### Selection of a crystal of prescribed minimum direct gap from crystals that contain sulfur

Which of 10 crystals that contain sulfur has a minimum direct gap of 1.4 eV (tolerance 0.1 eV)? Candidates are evaluated sequentially with PBEsol+D3(BJ) in GPAW 26.7.0. Crystal structures were relaxed beforehand with r2SCAN. Prior values of mean atomic mass for every candidate are given in the table below.

```
candidate,mean atomic mass (u)
Zn4Te2SeS (P-42m),78.5
Na2SrGeS4 (I-42m),41.8
CdS (wurtzite),72.2
MgCd5SeS5 (P31m),68.8
ZnHgS2 (P6_3mc),82.5
Al2SeS2 (Imm2),39.4
SnBiPS6 (R3),61.2
Zn6SeS5 (P3m1),52.6
Sr2Cu2SeSF2 (P4mm),56.4
ZnCd5Se3S3 (P3m1),80.0
```

For crystals that contain sulfur, a smaller minimum direct gap is mostly found together with a higher mean atomic mass, according to earlier results. Candidates are chosen accordingly. The first candidate, ZnCd5Se3S3, gives a minimum direct gap of 0.6 eV. The value falls short of the target. Sr2Cu2SeSF2, whose mean atomic mass is lower at 56.4 u, is calculated next. It gives 1.3 eV. This crystal is therefore identified as the one sought, and no further candidates are examined.